### Searching crystals of three elements for a wanted band gap

The question was which of these 15 crystals of three elements has a band gap of 4.7 eV, give or take 0.2 eV. I ran the candidates one by one with r2SCAN in VASP.

Earlier calculations give the formation energy for each candidate:

```
candidate          formation energy (eV/atom)
La2InNi2 (P4/mbm)                      −0.458
ZnCdO2 (Pmc2_1)                        −1.411
AlIn7As8 (Pmm2)                        −0.414
Al2Cu3S6 (R3)                          −0.693
HfTaSi2 (R-3m)                         −0.335
HfGeO4 (P312)                          −2.647
In2SbP (R3m)                           −0.243
WMoO6 (Fm-3m)                          −2.140
Mg4Te3S (Cm)                           −1.167
NaAlF4 (Cmcm)                          −3.643
V2AlN (P6_3/mmc)                       −0.904
CuPtW2 (Pmm2)                           0.058
TiGeO4 (I-4)                           −2.489
Ga8As5P3 (Amm2)                        −0.476
NbBiO4 (Cmc2_1)                        −2.330
```

For crystals of three elements, earlier results show a clear trend. A higher formation energy usually means a smaller band gap. So I picked candidates with that in mind.

1. HfTaSi2 came first, with a result of 0.0 eV.
2. That is too low, so I picked a crystal with a lower formation energy: TiGeO4, at −2.489 eV/atom. It gave 4.6 eV.

That matches 4.7 eV within the tolerance. This is the one. It took two runs.